Using PBEsol in GPAW, we searched for the biaxial strain in the (001) plane giving a volume per atom of 11.19 Å³ for ZnCdGe4O10 (Amm2), to within 0.01 Å³. The available runs covered -2.4, -1.6, -0.8 and 0 % and no other settings.

A first run at 0 % gave 11.30 Å³. The result so far was too high. It is known that stretching a crystal usually gives it more volume, so -0.8 % was chosen next and gave 11.23 Å³. Following a straight line through the previous two runs to about -1.26 %, we ran at the nearest setting, -1.6 %, and obtained 11.16 Å³. No setting met the tolerance. The target of 11.19 Å³ lay between the results for -1.6 % and -0.8 %, which are neighbouring settings, but neither was close enough. The closest was -1.6 %, at 11.16 Å³, and a straight line between the two results reached the target at about -1.26 %.